**The biaxial strain in the (0001) plane that gives TiMn2 (P6_3/mmc) a chosen volume per atom**

For TiMn2 (P6_3/mmc), the volume per atom depends on biaxial strain in the (0001) plane. The aim is a value of 12.19 Å³, within 0.01 Å³. The calculations are done with r2SCAN in VASP. The settings at which a calculation may be performed are restricted to -2.25, -1.5, -0.75 and 0 %.

The first run is at 0 %. It gives 12.38 Å³. So far the result was too high. It is known that stretching a crystal usually gives it more volume. That pointed to -1.5 % as the next setting. The run gave 12.19 Å³. The value is close enough to the target. No further runs are needed.